The density of Ir2SiGe (Pmn2_1) should come to 13.725 g/cm³, within 0.006 g/cm³. I searched for the strain along [100] under uniaxial stress that does this, using PBEsol in VASP. Keep in mind that the settings are limited to -3, -2, -1 and 0 %.

The first run, at -3 %, gave 13.813 g/cm³. We are too high at this point. It is known that stretching a crystal usually lowers its density. That points to -2 %, which gives 13.771 g/cm³. A straight line through the two latest results hits the target near -0.9 %. The nearest setting is -1 %, and there the result was 13.729 g/cm³. This lies within the tolerance of the target. The search took three runs.